The goal is a crystal with a band gap of 3.102 eV, within 0.100 eV. The candidates are 15 crystals that contain aluminium. We compute them one after another with PBE in Quantum ESPRESSO.

The following table lists the formation energy of every candidate from earlier calculations.

```
candidate,structure,formation energy (eV/atom)
Al5InN6,R3,-1.104
Al2Ga5InN8,Cm,-0.591
Rb6ScAlO6,Cm,-1.926
Al4As3P,R3m,-0.521
AlB3SbP3,Amm2,0.153
AlIn4Sb5,R3m,-0.120
LaY2AlO6,P3m1,-3.059
LaSc4Al2N7,I4mm,-1.402
AlIn6Sb7,R3,-0.129
Al3Ga4As7,R3m,-0.406
LaAl4,I4/mmm,-0.357
AlGaInSbAs2,Pmm2,-0.245
Ta4Al8Cu3Pt,Immm,-0.079
Na2ZrAlBO6,R3m,-2.492
Sc2AlGaIn2N6,Pm,-0.660
```

The choice of candidates follows a trend in earlier results for crystals that contain aluminium. There, a higher formation energy mostly comes with a smaller band gap.

Our first candidate, Al3Ga4As7, yields 0.597 eV. The value lies below the target, so we move to a lower formation energy. Na2ZrAlBO6 has -2.492 eV/atom and gives 3.026 eV. Na2ZrAlBO6 gives 3.026 eV. This satisfies the target of 3.102 eV.